# CoSb2 (P2_1/c): setting the mean nearest-neighbour distance with the biaxial strain in the (001) plane

The question here is at which biaxial strain in the (001) plane the mean nearest-neighbour distance of CoSb2 (P2_1/c) reaches 2.5491 Å, within 0.0008 Å. We answer it with PET-OMat-S calculations in UPET 0.3.1. The available settings are limited to 0, +1, +2 and +3 %.

We start at +3 % and get 2.5543 Å.

Our current value is too high, and stretching a crystal usually moves its atoms apart. The search therefore moves to +2 %, which gives 2.5522 Å.

That moved toward the target without reaching it. The next run is further on, at 0 %, and gives 2.5374 Å.

Between 0 % and +2 % the value passes the target. Trying +1 %, inside that range, we get 2.5490 Å.

That is within the tolerance, so the search ends here.

To hit 2.5491 Å exactly, interpolation between the runs suggests a setting of about +1.03 %.